Sifting through crystals of space group R32 that contain oxygen for a given formation energy

Calculations with PBE in SIESTA are made one candidate at a time, to find which of 9 crystals of space group R32 that contain oxygen has a formation energy of -2.2846 eV/atom, within 0.0400 eV/atom.

The table below lists the volume per atom of each candidate, taken from earlier calculations.

```
candidate    volume per atom (Å³)
AlGaO3                        9.5
HfCdO3                       13.6
GaInO3                       11.9
LiTa2CuO6                    11.1
SrLaSn2O6                    14.9
CaLaSn2O6                    14.6
Ta2CuAgO6                    11.9
Zr3O                         18.1
Ba2Au3Sb3O8                  16.8
```

Earlier results for crystals of space group R32 that contain oxygen show that those with a larger volume per atom mostly have a higher formation energy as well, which helps guide the choice. A calculation for HfCdO3 opens the search and yields -2.5276 eV/atom. Below the target, then. Next in line is SrLaSn2O6, chosen for its larger volume per atom of 14.9 Å³, and it gives -2.2671 eV/atom. This is the crystal the search was looking for, found after two runs.